For ZnTe (P6_422), the lattice parameter a should be 4.0922 Å, within 0.0090 Å. Which pressure gives this? PBEsol calculations in VASP are used to find out. The available settings are 0, 2, 4, 6 and 8 GPa, and no others.

The calculation at 0 GPa comes first. It gives 4.2659 Å. The current value is too high. Physics tells us that pressure usually shortens the lattice parameters. This points to 4 GPa, which gives 4.1700 Å.

From the last two runs, a straight line puts the target at about 7.2 GPa. The nearest setting is 8 GPa. There we get 4.0953 Å. That is close enough. The search took three runs.